Using rev-vdW-DF2 in Quantum ESPRESSO, candidates from 10 crystals of space group P2_1/c are calculated one after the other until one has a formation energy within 0.0100 eV/atom of −0.5058 eV/atom.

Volumes per atom for each candidate, from earlier calculations:

| candidate | volume per atom (Å³) |
|---|---|
| Ge2SeS | 22.2 |
| AuCl3 | 26.3 |
| GeS2 | 24.2 |
| Ge3Cl8 | 24.3 |
| PdPtSe4 | 22.4 |
| As2S3 | 23.0 |
| GeSeS | 25.9 |
| ZnC2S4 | 18.4 |
| P2S3 | 22.0 |
| TlAuI4 | 40.3 |

Among crystals of space group P2_1/c, a larger volume per atom has mostly gone with a lower formation energy in earlier results, so the choice is made with that in mind.

Starting with GeSeS, the result is −0.2979 eV/atom.

Above target, so the next pick is AuCl3, whose volume per atom, 26.3 Å³, is larger. Result: −0.4045 eV/atom.

With the value too high, TlAuI4 comes next for its larger volume per atom of 40.3 Å³, and it gives −0.4992 eV/atom.

That matches the target within tolerance, and the search ends with this crystal.